We sought the pressure at which the lattice parameter c of ZrHf2Se4S2 (Cm) reaches 8.4396 Å within 0.0200 Å, using PBE+D3(BJ) calculations in VASP. Calculations are available only at the following settings: 0, 2, 4 and 8 GPa.

The search started at 0 GPa with a result of 8.7312 Å.

Because pressure usually shortens the lattice parameters, a value that is too high indicates on which side the target lies. The next run was therefore made at 4 GPa and yielded 8.4531 Å. At 4 GPa, the result of 8.4531 Å lies within the tolerance, and the search ends after two runs.